## How the share of Cd replaced by Hg controls the volume per atom of Cd4TeSeS2 (Amm2)

Using PBEsol in VASP 6.6.1, we look for the share of Cd replaced by Hg that brings the volume per atom of Cd4TeSeS2 (Amm2) to 27.84 Å³, within 0.04 Å³. We're limited here, because the only settings available for a run are 0, 25, 50, 75 and 100 %.

The first run is at 100 %, and it comes out at 28.56 Å³. The first run lay at the limit of the available settings, and its value is too high. Of the settings left, 75 % is taken next. The result is 28.39 Å³. Since the last step went the right way without reaching the target, 50 % is next, and it gives 28.20 Å³. Drawing a straight line through the last two points puts the target near 3 %, so we go to 0 %, the closest available setting, and get 27.85 Å³. That result is within the tolerance, and the search ends.